Calculations in UPET with PET-MAD-S 1.6 give the elastic constant C11 of one candidate at a time. The search covers 8 crystals that contain hydrogen. The target is 254 GPa, within 3 GPa. From earlier calculations, we already have the volume per atom for each candidate:

```
candidate          volume per atom (Å³)
Ba2HF3 (R3m)                       19.9
Rb2KScH6 (Fm-3m)                   18.5
TiV2H4 (I4_1/a)                     7.4
Sr2AsH (P4/mmm)                    26.3
YH2 (fluorite)                     11.8
Na2HCl (R-3m)                      18.5
Ba2ZnH6 (I4/mmm)                   13.6
Cs2RbBiH6 (Fm-3m)                  23.2
```

Among crystals that contain hydrogen, a larger volume per atom mostly goes with a lower elastic constant C11. Earlier results show this. We use it to pick the next candidate. First up: Na2HCl, with an elastic constant C11 of 41 GPa. That is too low. So a crystal with a smaller volume per atom comes next: TiV2H4, whose volume per atom is 7.4 Å³. It gives 253 GPa. It meets the tolerance. This crystal is the answer, found after two runs.